At which pressure does the mean nearest-neighbour distance of GaInBi2O6 (P-6m2) reach 2.099 Å, within 0.001 Å? Calculations with PET-OMat-S in UPET 0.3.1 are used to answer this question. Within this study, a crystal can be computed at 0, 1.5, 3 and 4.5 GPa only.

At 0 GPa, the starting point, the calculation returns 2.118 Å.

It is well established that pressure usually brings the atoms closer together. As the current result was too high, the setting 1.5 GPa was the sensible next choice, and it returned 2.110 Å.

Drawing a straight line through the last two points places the target near 3.6 GPa. The run is made at 3 GPa, the nearest possible setting, and returns 2.103 Å.

The two latest results, joined by a straight line, suggest about 3.9 GPa. At 4.5 GPa, the closest available value, the calculation gives 2.097 Å.

No setting met the target. The results at 3 GPa and 4.5 GPa, which are neighbouring settings, bracket 2.099 Å, yet neither lies within the tolerance. The closer of the two is 4.5 GPa, at 2.097 Å, and a straight-line interpolation between them reaches the target near 4.0 GPa.